Looking for the thickness of a film with (110) faces that gives InN (zinc blende) the wanted electron affinity

Looking for the thickness of a film with (110) faces that puts the electron affinity of InN (zinc blende) at 4.616 eV to within 0.010 eV, using r2SCAN calculations in GPAW. The available settings are limited to 5.3, 7.1, 8.8 and 10.6 Å, and the answer must be sought among these.

We started at 8.8 Å and got 4.728 eV. Too high so far. To see which direction helps, a second run at 10.6 Å: 4.780 eV. Wrong direction. We switched to 7.1 Å on the other side and got 4.618 eV. This falls within the tolerance of the target, and the search ends after three runs.